For MgHg4Te4Se (I-4), which strain along [110] under uniaxial stress brings the uniaxial stress to 0.172 GPa? We accept a result within 0.040 GPa. Calculations are done with PBE, using GPAW. Runs are possible only at -1.5, -0.75, +0.75 and +1.5 %.

Starting at -1.5 % gives -0.392 GPa. So far the value is too low. Physics helps here: more stretching needs more tensile stress. The next run therefore uses +0.75 % and gives 0.195 GPa. The tolerance is met, and no further run is needed.